### Finding a crystal of the desired maximum atomic spin moment among films with (11-20) faces

Calculations with PBEsol in GPAW were made one candidate at a time to find which of 11 films with (11-20) faces had a maximum atomic spin moment of 3.519 μB, with a tolerance of 0.100 μB.

The table below lists the density of states near the Fermi level of the candidates, taken from earlier calculations.

| candidate | crystal structure | film | DOS within 0.2 eV of the Fermi level (states/eV per atom) |
|---|---|---|---|
| NiPt(11-20) | R-3m | 6.7 Å | 1.6 |
| TiCrSb2(11-20) | P-3m1 | 6.1 Å | 0.6 |
| ZnCrTe2(11-20) | R-3m | 7.9 Å | 0.4 |
| FePt(11-20) | R-3m | 8.1 Å | 0.9 |
| AlCoNi(11-20) | P3m1 | 3.9 Å | 1.3 |
| ZnCo(11-20) | WC type | 5.1 Å | 0.9 |
| MnAsO3(11-20) | R3m | 5.5 Å | 0.1 |
| Al2Co(11-20) | P-3m1 | 6.9 Å | 0.8 |
| NbMnAs2(11-20) | P-3m1 | 5.1 Å | 0.6 |
| CrAgTe2(11-20) | P-3m1 | 8.3 Å | 0.3 |
| FeNi(11-20) | R-3m | 8.7 Å | 1.1 |

Among films with (11-20) faces, a higher density of states near the Fermi level had mostly gone with a smaller maximum atomic spin moment in earlier results. The choice of candidates followed this trend. The first crystal calculated was NiPt(11-20). Its maximum atomic spin moment came out at 0.882 μB. This was too low, so a crystal with a lower density of states near the Fermi level was taken next: CrAgTe2(11-20), whose density of states near the Fermi level was 0.3 states/eV per atom. It gave 2.990 μB. The result fell short of the target, and a candidate with a lower density of states near the Fermi level was chosen, MnAsO3(11-20) at 0.1 states/eV per atom. This gave 3.509 μB. This crystal was therefore the one sought, and the search ended after three runs.